## Share of Ba replaced by Sr as a means to set the volume per atom of Ba4BiSb (I4mm)

This section finds the share of Ba replaced by Sr at which Ba4BiSb (I4mm) has a volume per atom of 37.90 Å³, within 0.20 Å³. The runs use LDA in SIESTA. Values can be obtained at 0, 25, 50, 75 and 100 %, but not in between.

Starting at 75 %, the value is 36.33 Å³.

The value is too low. The direction is not yet known. A second run at 100 % gives 35.39 Å³.

A straight line through the last two points crosses the target at about 33 %. The run at 25 %, the nearest setting, gives 39.58 Å³.

A linear estimate from the last two runs puts the target near 55 %. The closest available setting is 50 %, which gives 38.02 Å³.

At 50 %, the value is 38.02 Å³. This meets the target.